The question is which pressure brings the density of RuP2 (Pnnm) to 6.31 g/cm³, within 0.02 g/cm³. It is answered with r2SCAN in the unnamed code. The data set covers 0, 4, 8 and 12 GPa and no other settings.

The first run, at 0 GPa, gives 6.19 g/cm³.

The value so far is too low. Since pressure raises the density, the next run uses 4 GPa. It gives 6.31 g/cm³.

This is within the tolerance. The search ends here.